The task is to find, among 10 crystals of space group I-42m, one with a static permittivity of 6.68 within 0.10. Each candidate is calculated in turn with r2SCAN in the unnamed code. For each candidate, earlier calculations provide the band gap:

| candidate | band gap (eV) |
|---|---|
| Be2InCuS4 | 2.1 |
| Zn2AlCuTe4 | 1.6 |
| Zn2AlAgSe4 | 1.7 |
| NaMg2AlTe4 | 2.9 |
| Mg2GaAgSe4 | 2.0 |
| Mg2AlAgTe4 | 2.3 |
| Ga4CN2O | 2.0 |
| LiMg2GaS4 | 3.9 |
| Al2CuAgS4 | 1.8 |
| GaCd2AgS4 | 1.5 |

For crystals of space group I-42m, earlier results suggest that a larger band gap mostly comes with a lower static permittivity. The candidates are picked with this in mind. Candidate one, Al2CuAgS4, has a static permittivity of 7.78. To bring the value down, Mg2AlAgTe4 is taken next, since its band gap is larger (2.3 eV). The result is 8.17. Contrary to expectation, the value for Mg2AlAgTe4 lies further from the target. Clearly more than band gap matters, so the search goes on. Since the value is too high, the search moves to a larger band gap. The choice is NaMg2AlTe4 (2.9 eV), which gives 7.32. Too high. Next is LiMg2GaS4, chosen for its larger band gap of 3.9 eV, and it gives 6.75. Here the crystal meets the target of 6.68, and no further candidates need checking.